**Screening crystals of space group P-4m2 that contain phosphorus for a target minimum optical phonon frequency**

Which of 9 crystals of space group P-4m2 that contain phosphorus has a minimum optical phonon frequency of 87 cm⁻¹, within 1 cm⁻¹? We calculate the minimum optical phonon frequency with PBE in VASP, one candidate at a time.

From earlier calculations we already know the volume per atom of every candidate. Here they are:

```
candidate  volume per atom (Å³)
Ga2PN                     15.97
In2AsP                    28.03
GaInAsP                   25.03
AlSbP2                    25.31
InAuP2                    23.06
Li2ZnCdP2                 17.49
Ga4AsP3                   21.53
GaInP2                    23.54
Sb2AsP                    29.58
```

Among crystals of space group P-4m2 that contain phosphorus, earlier results show the minimum optical phonon frequency mostly falling as the volume per atom rises: a larger volume per atom usually means a lower minimum optical phonon frequency. This guides the search.

1. First we calculate GaInAsP and obtain 52 cm⁻¹.
2. That is too low, so the next candidate should have a smaller volume per atom: Li2ZnCdP2, with 17.49 Å³. It gives 87 cm⁻¹.

This lies within the tolerance of the target, so we have found our crystal.